### Which of the crystals that contain gallium has the wanted band gap?

In this exercise, the band gap of 12 crystals that contain gallium is calculated one at a time with LDA in VASP 6.6.1 until one comes within 0.10 eV of 1.27 eV. Before these calculations, the structures had been relaxed with another method, PBE.

Each candidate's mean atomic mass is given below. It does not need to be calculated:

\begin{tabular}{lrr}
\hline
candidate & structure & mean atomic mass (u) \\
\hline
AlGa3In2N6 & C2/m & 46 \\
Ga5AsP4 & R3m & 55 \\
GaInBi2O6 & P-6m2 & 70 \\
AlGaTeO6 & P-42\_1m & 36 \\
Mg6Al3GaO12 & Cm & 22 \\
LiGaSe2 & R3m & 59 \\
Al3GaO6 & R3 & 25 \\
GaPd3BiS2 & R-3m & 95 \\
GaSn & NiAs type & 94 \\
ScGaO3 & R32 & 33 \\
GaW4S8 & F-43m & 82 \\
Ga2WB2 & Imm2 & 69 \\
\hline
\end{tabular}

The choice is guided by earlier results for crystals that contain gallium, where a smaller band gap is mostly found together with a higher mean atomic mass.

The search begins with Ga5AsP4, whose band gap is 0.92 eV. Too low. A lower mean atomic mass is needed, so AlGa3In2N6 (46 u) is next, giving 0.51 eV. Moving to AlGa3In2N6 took the value away from the target. Since mean atomic mass does not tell the whole story, the search continues. Since the result is too low, we pick a crystal with a lower mean atomic mass, namely ScGaO3 (33 u), and get 3.59 eV. Next, a linear estimate from the last two results gives a mean atomic mass of about 43 u, so AlGaTeO6 (36 u) is calculated. It gives 1.18 eV. Since the result lies within the tolerance, the search is over and this crystal is the one sought.